This section asks what strain along [001] under uniaxial stress brings the density of GeSnSb4Te8 (Cm) to 5.88 g/cm³. A tolerance of 0.01 g/cm³ applies, and the calculations use PBE in VASP. No settings other than -2, -1, 0, +1 and +2 % can be run.

Starting at -2 %, the calculation returns 5.92 g/cm³. So far the value is too high. The relevant fact is that stretching a crystal usually lowers its density. Accordingly, 0 % is tried next. Its result is 5.83 g/cm³. Drawing a straight line through the two latest points places the target near -1.1 %. The run is made at -1 %, the nearest available setting, and gives 5.88 g/cm³. This lies within the tolerance of the target, and the search ends.